Among 9 crystals that contain indium, we look for a mean nearest-neighbour distance of 2.1180 Å, within 0.0400 Å. Calculations with MACE-MPA-0 in MACE handle one candidate at a time. Before any calculation, the mean atomic mass of every candidate is at hand:

| candidate | structure | mean atomic mass (u) |
|---|---|---|
| AlInAg2O4 | P-31m | 53 |
| LiIn2Sn | Heusler | 89 |
| Al2In3P5 | Imm2 | 55 |
| Ga3InAs4 | R3m | 78 |
| La3InO | Pm-3m | 110 |
| ScInC3N6 | R3c | 25 |
| In2Ag4SnSb | Pmm2 | 113 |
| In2GeTe2S2 | I-4m2 | 89 |
| ZnIn2O4 | spinel | 51 |

Past calculations on crystals that contain indium point to a trend. A higher mean atomic mass mostly comes with a larger mean nearest-neighbour distance. This guides the choice of candidates.

The first candidate is In2Ag4SnSb. Its mean nearest-neighbour distance comes out at 2.9456 Å. That is too high, so the next candidate should have a lower mean atomic mass. The choice is Ga3InAs4, whose mean atomic mass is 78 u. It gives 2.5062 Å. A linear estimate from the last two results points to a mean atomic mass near 47 u. The closest remaining candidate is ZnIn2O4, with 51 u. Its result is 2.0981 Å. The result falls within the tolerance. This is the crystal the search set out to find.